For MgAu (CsCl type), the share of Au replaced by Ag is varied until the density equals 5.831 g/cm³ within 0.200 g/cm³. All runs use SevenNet-l3i5 in SevenNet. Calculations are possible at 0, 25, 50, 75 and 100 % and at no other setting.

The first run is made at 75 %. Result: 6.950 g/cm³. Too high. Since one run does not show which way to go, 100 % is tried next and gives 5.913 g/cm³. The target is met at 100 %, with 5.913 g/cm³, after two runs.